### Search for the strain along [001] under uniaxial stress at which PbClF (P4/nmm) reaches a given birefringence

The search looks for the strain along [001] under uniaxial stress that brings the birefringence of PbClF (P4/nmm) to -0.114 within 0.004, using PBEsol calculations in the unnamed plane-wave code. The available settings are -4.5, -3, -1.5 and 0 %. Runs at other settings are not possible.

Starting at 0 %, the result is -0.136. Result of the first run, at the edge of the range: too low. The search therefore moves to the only side left and runs −3 %, obtaining -0.103. The last two runs give a linear estimate of about −2.0 %, so the next run is at −1.5 %, the nearest available setting. It gives -0.122. The search ends without a match: the results for −3 % and −1.5 %, adjacent settings, lie on either side of -0.114, yet both miss the tolerance. −1.5 % comes closest, giving -0.122. Interpolating linearly between them gives about −2.1 %.